Target: band gap of 3.78 eV for Ca3HfTiO7 (I4mm), within 0.01 eV. Setting to vary: pressure. Calculations with G0W0@r2SCAN in VASP 6.6.1. Relaxation was done separately, with r2SCAN. The available settings are 0, 4, 8, 12 and 16 GPa. Nothing in between can be run.

Initial setting 8 GPa. Got 3.82 eV. Too high. One run does not show which way to go. Second run at 16 GPa: 3.92 eV. By a straight line through the last two points, the target lies at about 4.8 GPa. The run at 4 GPa, the closest setting available, gives 3.76 eV. Target 3.78 eV sits between 4 GPa and 8 GPa. No available setting in between. Neither result is within the tolerance. Closest: 4 GPa, 3.76 eV. Straight-line estimate for the target: about 5.3 GPa.